The question here is which of 14 crystals that contain barium has a transverse speed of sound of 1.97 km/s, within 0.07 km/s. We calculate the transverse speed of sound for one candidate at a time, using MACE-MPA-0 in MACE.

From earlier calculations, the volume per atom of each candidate is already known. The values are listed below.

```
candidate,structure,volume per atom (Å³)
Ba2Hf2S5O,I4/mmm,22.99
KBa3Ru2O9,P6_3/mmc,17.77
BaTiAl2O6,P4/mmm,10.65
BaZrPI,R3m,29.62
BaSrCd4As4,P-3m1,27.41
BaZr2SnO6,Pmm2,15.37
Ba2GaSbO6,P4/mmm,13.88
BaLi5,P6/mmm,28.68
BaGa2O4,Cc,16.53
Ba4NaBi3O,I4/mcm,36.95
BaCaHf2O6,Fm-3m,14.34
BaZrAl4Si4,P2/m,20.88
BaSc2SnO6,R3,13.93
BaSr2CaSb2O,I4mm,31.38
```

In crystals that contain barium, as earlier results show, the transverse speed of sound mostly decreases as the volume per atom becomes larger. This served as our guide in the search.

For Ba2GaSbO6, the first candidate, the calculated transverse speed of sound is 3.39 km/s. To bring the value down, we take BaZrPI, which has a larger volume per atom (29.62 Å³). This gives 1.85 km/s. A linear estimate from the last two results gives a volume per atom of about 28.39 Å³. The closest remaining candidate is BaLi5, at 28.68 Å³. It gives 2.05 km/s. After three runs, the search ends without a match. The results so far and the rule that guided the search both point to a wanted crystal with a volume per atom between 28.68 Å³ and 29.62 Å³, but none of the candidates not yet tried falls in that range. The closest result was that of BaLi5, at 2.05 km/s.